The question addressed here is what strain along [1-100] under uniaxial stress gives Ga3InTe4 (P3m1) a transverse strain of 0.53 %, to within 0.06 %. Each step is a calculation with MACE-MPA-0+D3(BJ), carried out in MACE. The available settings are limited to -2, -1, +1 and +2 %.

Starting at +2 %, the value obtained is -0.53 %. It is known that a crystal that is stretched in one direction usually shrinks across it. As the value at this point was too low, +1 % was chosen next and returned -0.27 %. A straight line through the last two runs reaches the target at about -2.1 %. The nearest available setting is -2 %, which gives 0.57 %. That lies close enough to 0.53 %, and the search stops after three runs.